The elastic constant C44 of crystals of the Cu3Au type: a search for a given value

The question was which of 11 crystals of the Cu3Au type had an elastic constant C44 of 120 GPa, within 5 GPa. The elastic constant C44 was calculated for one candidate at a time with MACE-MPA-0 in MACE 0.3.16.

The mean nearest-neighbour distance of each candidate was already known from earlier calculations and is listed below.

```
candidate  mean nearest-neighbour distance (Å)
Li3Hg                                   2.9245
Au3Pd                                   2.9055
NbRh3                                   2.7655
LuAl3                                   2.9671
YGa3                                    3.0289
NbCo3                                   2.5813
CaSn3                                   3.3753
ZrNi3                                   2.6608
InPt3                                   2.8682
YSn3                                    3.3399
AlFe3                                   2.5588
```

In selecting candidates, I relied on the trend found earlier for crystals of the Cu3Au type: those with a larger mean nearest-neighbour distance mostly showed a lower elastic constant C44.

1. Starting with LuAl3, the elastic constant C44 was found to be 72 GPa.
2. The result was too low. A candidate with a smaller mean nearest-neighbour distance was therefore chosen, ZrNi3 at 2.6608 Å, and it gave 98 GPa.
3. The value fell short of the target, and AlFe3, whose mean nearest-neighbour distance of 2.5588 Å was smaller, was calculated next. It gave 123 GPa.

With this result the crystal being looked for had been found, after three runs.